At what strain along [11-20] under uniaxial stress does the volume per atom of AlGaCu2O4 (P-3m1) come to 10.352 Å³ (within 0.006 Å³)? To find out, we ran PBEsol calculations in Quantum ESPRESSO 7.5. Runs can only be done at the following settings: -1, -0.5, 0, +0.5 and +1 %.

At +1 %, the first calculation gives 10.462 Å³. Given that stretching a crystal usually gives it more volume, and with the last value too high, the search moves on to 0 %. That run gives 10.398 Å³. A straight line through the last two runs reaches the target at about −0.72 %. The nearest available setting is −0.5 %, which gives 10.369 Å³. The last two runs, joined by a straight line, point to about −0.79 %. So we take −1 %, the closest available setting, which gives 10.337 Å³. Between the neighbouring settings −1 % and −0.5 %, the result passes 10.352 Å³, but neither run is close enough to count. The best we have is −1 %, with 10.337 Å³. If the result changed linearly between the two, the target would be reached at about −0.77 %.